A crystal with a density of 7.7 g/cm³, to within 0.2 g/cm³, is to be found among 11 crystals of space group C2/m that contain oxygen. Each candidate is calculated in turn with PBE+D4 in CP2K.

Below, the mean atomic mass, already known for every candidate, is listed.

| candidate | mean atomic mass (u) |
|---|---|
| LiPH2O2 | 12.0 |
| GaInO3 | 46.5 |
| BaBiO3 | 78.9 |
| Mg3Zn2O5 | 28.4 |
| In3Au5O4 | 116.1 |
| In3Cu5O4 | 60.5 |
| AgPH2O2 | 28.8 |
| CuPH2O2 | 21.4 |
| NaLiCO3 | 15.0 |
| Li2CO3 | 12.3 |
| Na2CO3 | 17.7 |

A trend known from earlier results for crystals of space group C2/m that contain oxygen was used: a higher mean atomic mass mostly goes with a higher density. The search begins with CuPH2O2, which gives 3.1 g/cm³. Since the value is too low, a candidate with a higher mean atomic mass is chosen. BaBiO3 (78.9 u) gives 7.6 g/cm³. The target 7.7 g/cm³ is thereby met, so this crystal was taken as the one looked for.